Objective: find the pressure at which the volume per atom of CrCuIN (R3m) reaches 17.05 Å³ within 0.06 Å³. Each run is a rev-vdW-DF2 calculation in VASP 6.6.1. Runs are available only at the following settings: 0, 1, 2 and 4 GPa.

At 0 GPa, the calculated value is 17.57 Å³. Because pressure lowers the volume per atom, and the value obtained so far is too high, the search moves to 2 GPa. This run gives 16.90 Å³. Bracket: 0 GPa to 2 GPa. Next setting: 1 GPa. Result: 17.19 Å³. No available setting meets the tolerance. The target of 17.05 Å³ falls between the results for 1 GPa and 2 GPa, which are adjacent settings. Closest result: 17.19 Å³, with 1 GPa. A straight line between the two results gives the target at approximately 1.5 GPa.